We look for the pressure that brings the change in volume per atom of NiCu2Ag3Sn2 (R3m) to -9.0 %. A deviation of 0.3 % is allowed. The method is LDA, in CP2K 2026.2. The available settings are 4, 8, 12 and 16 GPa, and no others.

We begin at 8 GPa and get -5.3 %. Too high, and one run gives no direction. A second run follows at 12 GPa. It gives -7.4 %. Draw a straight line through the last two results. It meets the target near 15.0 GPa. So the next run is at 16 GPa, which gives -9.2 %. That is close enough. The search took three runs.

All runs described above are listed here in order.

| pressure (GPa) | change in volume (%) |
|---|---|
| 8 | -5.3 |
| 12 | -7.4 |
| 16 | -9.2 |